Pressure as a route to a target mean nearest-neighbour distance in ZrSnSe4 (Cmmm)

At which pressure does the mean nearest-neighbour distance of ZrSnSe4 (Cmmm) reach 2.5887 Å, within 0.0020 Å? Calculations with PET-OMAD-S in UPET answer this. Runs could be performed at 0, 1.5, 3, 4.5 and 6 GPa and at no other settings.

At 3 GPa, the first run yields 2.6124 Å. Here the value was too high, and pressure usually brings the atoms closer together. The next setting chosen on that basis was 4.5 GPa, giving 2.6005 Å. By a linear estimate from the last two runs, the target lies at about 6.0 GPa. At 6 GPa, the nearest setting available, the value is 2.5893 Å. The result falls within the tolerance, which concluded the search.

For reference, the following table gathers every run described above in the sequence in which it was made.

| pressure (GPa) | mean nearest-neighbour distance (Å) |
|---|---|
| 3 | 2.6124 |
| 4.5 | 2.6005 |
| 6 | 2.5893 |